Search over share of Cl replaced by F for a target shear modulus in KCl (rock salt)

The search described below seeks the share of Cl replaced by F at which KCl (rock salt) has a shear modulus of 9.92 GPa, within 0.40 GPa, with every run done with PBEsol in VASP 6.6.1. Runs are available at 0, 25, 75 and 100 % and at no other settings, which means the setting in question can only be one of these.

At 75 %, the first value obtained is 14.38 GPa. Being too high, this value calls for a second run to settle the direction, made at 25 % and giving 10.97 GPa.

Drawing a straight line through the two most recent points puts the target at roughly 10 %, and the run at 0 %, the nearest available setting, yields 9.97 GPa. This satisfies the tolerance, and the search is complete.

The following table gathers these runs, ordered as they were performed.

```
share replaced (%)  shear modulus (GPa)
75                                14.38
25                                10.97
0                                  9.97
```